This search looks for a change in volume per atom of 0.879 %, within 0.200 %, among 14 indium-doped crystals. Each candidate is calculated in turn with MACE-MPA-0 in MACE. The table gives the distance to the site's neighbours of the candidates, taken from earlier calculations.

```
candidate   crystal structure                                                              defect  mean distance to neighbours (Å)
Si3N4                   I-43d                                          In-doped, cell of 28 atoms                            2.094
TaNbWSi6                   P2                                          In-doped, cell of 36 atoms                            2.880
Ge3C                      R3m                                          In-doped, cell of 48 atoms                            2.308
Si7Sn                   P-43m                                          In-doped, cell of 32 atoms                            2.546
MgZn3O4                  P3m1                                          In-doped, cell of 32 atoms                            2.100
AuSn2                    Pbca                                          In-doped, cell of 24 atoms                            2.881
CaPbF4                   R-3m  In-doped, −1% biaxial strain in the (0001) plane, cell of 24 atoms                            2.427
Cu2HgSiS4              Pmn2_1                                          In-doped, cell of 32 atoms                            2.577
MgSnAs2                 I-42d                                          In-doped, cell of 32 atoms                            2.654
BaSn3S4                    Pm                                          In-doped, cell of 32 atoms                            2.670
SiGe2Sn3N8                 Pm                                          In-doped, cell of 28 atoms                            2.104
Si2PbN4                 I-42d                                          In-doped, cell of 28 atoms                            2.148
Si3SnO8                  C2/m                                          In-doped, cell of 36 atoms                            2.096
SnSe                rock salt                                          In-doped, cell of 32 atoms                            3.015
```

Among indium-doped crystals, those with a larger distance to the site's neighbours mostly have a smaller change in volume per atom, according to earlier results. The search uses this trend. The search begins with In-doped AuSn2. Its change in volume per atom is 0.000 %. Since the value is below the target, we try In-doped BaSn3S4, with a smaller distance to the site's neighbours of 2.670 Å. This gives -0.551 %. Against the rule of thumb, In-doped BaSn3S4 increases the distance to the target. The distance to the site's neighbours is thus not all that counts. Since the value is below the target, we try In-doped CaPbF4, with a smaller distance to the site's neighbours of 2.427 Å. This gives -1.309 %. In-doped CaPbF4 departs from the expected trend. Its result lies further from the target. Other factors besides the distance to the site's neighbours must matter. Since the value is below the target, we try In-doped Si3N4, with a smaller distance to the site's neighbours of 2.094 Å. This gives 4.554 %. We draw a straight line through the last two results. It places the target near a distance to the site's neighbours of 2.303 Å. The nearest remaining candidate, In-doped Ge3C at 2.308 Å, gives 0.782 %. It matches 0.879 % within the tolerance. The search ends after five runs.